The volume per atom of AlP (zinc blende) should come to 20.308 Å³, within 0.020 Å³. Calculations in UPET with PET-OMAD-S show at which strain along [110] under uniaxial stress this happens. Runs are possible only at -1.6, -0.8, 0, +0.8 and +1.6 %.

Starting at 0 %, the calculation returns 20.464 Å³. With the value too high, the search turns to -0.8 %, because stretching a crystal usually gives it more volume. The run gives 20.383 Å³. By a straight line through the two latest runs, the target falls at about -1.54 %. The closest setting, -1.6 %, yields 20.304 Å³. The result is close enough to the target of 20.308 Å³. The search stops here.